Using Quantum ESPRESSO with PBEsol, runs for AlGaInP3 (Imm2) at different values of biaxial strain in the (001) plane are made until the mean nearest-neighbour distance comes within 0.0010 Å of 2.4045 Å. Only 0, +1, +2 and +3 % are available as settings for the runs.

First run at 0 %: 2.3958 Å. Current result is too low, and stretching a crystal usually moves its atoms apart. That points to +1 %, which comes out at 2.4042 Å. Close enough to 2.4045 Å. Done after two runs.